The goal is to find the pressure that brings the mean nearest-neighbour distance of Ga2TeSe (R3m) to 2.4944 Å, with a tolerance of 0.0020 Å. Each run is a PBE+D3(BJ) calculation in GPAW 26.7.0. The settings you can choose from are 0, 1, 2 and 3 GPa, and nothing in between can be run.

Starting at 0 GPa, we obtain 2.5169 Å. The current value is too high. We know that pressure usually brings the atoms closer together. That points to 1 GPa as the next setting, and it gives 2.5047 Å. The linear estimate from the last two runs is about 1.8 GPa. Of the available settings, 2 GPa is nearest. It gives 2.4935 Å. This lies within the tolerance of the target, so no further runs are needed.